Out of 11 crystals of space group P4/mmm, the aim was to find one with a band gap of 1.19 eV, allowing 0.09 eV. Candidates were calculated one after another with HSE06 in VASP. From earlier calculations, the formation energy was available for all candidates, as shown here.

```
candidate,formation energy (eV/atom)
MgScNO,-2.4131
CsRbPb2Br6,-1.4214
SrCa2SbN,-1.0922
Sr2HfTiO6,-3.4055
Ba3ZnP2O,-1.3414
Ca2MgPN,-0.9866
SrCa2PN,-0.9777
Sr2LiAuO4,-1.9175
NaSr2AuO4,-1.8218
KNaNb2O6,-2.6294
SrCa2AsN,-1.0699
```

The choice was guided by earlier results for crystals of space group P4/mmm: among them, a higher formation energy mostly came with a smaller band gap.

1. We began with CsRbPb2Br6 and obtained 2.33 eV.
2. Being too high, the result led to the choice of SrCa2PN, a crystal with a higher formation energy of -0.9777 eV/atom, which yielded 1.16 eV.

The value was close enough to 1.19 eV, and the search stopped with this crystal.